Goal: find the biaxial strain in the (001) plane at which the band gap of LiInO2 (I4_1/amd) reaches 1.92 eV, within 0.01 eV. Calculations with PBEsol in VASP are used to answer this. Only -3.6, -2.4, -1.2 and 0 % are available as settings for the runs.

First run at -3.6 %: 1.74 eV. Since the opening run already used the extreme setting and fell short, the search can only move one way from here. Running -2.4 % next: 1.81 eV. Fitting a straight line to the last pair of runs points to about -0.5 %. At 0 %, the nearest setting on offer, the result is 1.92 eV. That is within tolerance, so the search stops here.